Locating a prescribed electron affinity within sheets that contain iodine

There are 13 sheets that contain iodine to choose from. We look for one with an electron affinity of 3.71 eV, within 0.08 eV, calculating one candidate at a time with r2SCAN+D3(BJ) in VASP.

For each candidate, the band gap is already known from previous calculations. The table below shows these values.

```
candidate          form  band gap (eV)
SnPbI6     single layer           1.12
CuI            5 layers           2.16
YSbI6          2 layers           2.91
Mg4I5Br3   single layer           4.37
CdI2       single layer           2.90
Cd2I3Cl        2 layers           2.54
LaI3           2 layers           3.51
BiSbI6         2 layers           2.41
PbI2           2 layers           2.86
Mg3ICl5        2 layers           5.69
SbAsI6     single layer           2.28
HgI2           2 layers           1.84
LaIO       single layer           3.95
```

Among sheets that contain iodine, a larger band gap has in earlier results mostly gone together with a smaller electron affinity. The search draws on this tendency.

The search starts with SnPbI6. The result is 5.33 eV. Since the value is too high, the next candidate should have a larger band gap. For YSbI6 (2.91 eV), the result is 3.51 eV. Through the two latest results we draw a straight line, which meets the target near a band gap of 2.71 eV. We take PbI2, with 2.86 eV, and obtain 3.72 eV. This lies within the tolerance. This crystal is the one that was sought.